Calculations with PBEsol in VASP are used to locate the pressure at which the maximum zone-centre phonon frequency without LO shift of SnO2 (rutile) equals 783 cm⁻¹ to within 4 cm⁻¹. Runs are available only at 0, 4, 8 and 12 GPa.

We begin at 0 GPa and obtain 733 cm⁻¹. With the first run at an end of the range and its result too low, the remaining candidates lie on one side. 8 GPa is run next and gives 781 cm⁻¹. This meets the target of 783 cm⁻¹ within the allowed deviation. No further runs are needed.